The aim here is to find which of 16 films that contain titanium has a work function of 3.91 eV within 0.07 eV, calculating the work function with PBE in Quantum ESPRESSO 7.5 for one candidate at a time. Earlier calculations give the mean nearest-neighbour distance of every candidate, and these values are collected in the following table.

| candidate | crystal structure | film | mean nearest-neighbour distance (Å) |
|---|---|---|---|
| Zr4TiC5(100) | C2/m | 9.5 Å | 2.17 |
| TiPd(110) | Pmma | 9.6 Å | 2.61 |
| ZrHfTiN3(010) | Imm2 | 9.0 Å | 2.15 |
| Ti2Nb5(110) | C2/m | 13.5 Å | 2.72 |
| TiNbO4(100) | I-4m2 | 3.9 Å | 1.88 |
| Ti2Al3Ir(010) | – | 12 Å, Ir at the surface | 2.69 |
| Zr3Ti2C5(010) | C2/m | 9.2 Å | 2.21 |
| TiNi3(0001) | P6_3/mmc | 6.2 Å | 2.50 |
| TiSi(010) | Pnma | 3.6 Å | 2.49 |
| HfTiSi2(010) | Pmc2_1 | 10.3 Å | 2.52 |
| Ti2O(10-10) | CdI2 type | 10.3 Å | 2.08 |
| TiGa3(100) | I4/mmm | 7.6 Å | 2.71 |
| TiAu3(100) | I4/mmm | 4.3 Å | 2.74 |
| ZrHfTi2N4(11-20) | R-3m | 4.7 Å | 2.10 |
| Ti5C2N3(100) | C2/m | 17.5 Å | 2.07 |
| TiFeS2(10-10) | P-3m1 | 5.8 Å | 2.38 |

Earlier results for films that contain titanium show that those with a larger mean nearest-neighbour distance mostly have a larger work function, and this guided the choice of candidates.

For TiNi3(0001), the first candidate, the calculated work function is 4.93 eV.

Since the result lies above the target, the next candidate has a smaller mean nearest-neighbour distance. It is Ti5C2N3(100), at 2.07 Å, and it gives 4.19 eV.

A linear estimate based on the last two results suggests a mean nearest-neighbour distance of about 1.91 Å. The nearest remaining candidate is TiNbO4(100), at 1.88 Å, with a result of 3.97 eV.

That matches 3.91 eV within the tolerance, so this crystal is the one being looked for.